# Finding the biaxial strain in the (001) plane that gives PrN (rock salt) a target density

For PrN (rock salt), we look for the biaxial strain in the (001) plane that gives a density of 8.244 g/cm³ within 0.008 g/cm³, using PBEsol calculations in VASP 6.6.1. The setup permits runs at -0.5, 0, +0.5 and +1 %. No intermediate or further settings enter the calculation.

We begin with a run at 0 %. It gives 8.355 g/cm³. So far the value is too high. We know that stretching a crystal usually lowers its density. The next run therefore uses +1 % and returns 8.244 g/cm³. This is close enough to the target of 8.244 g/cm³, and the protocol ends after two runs.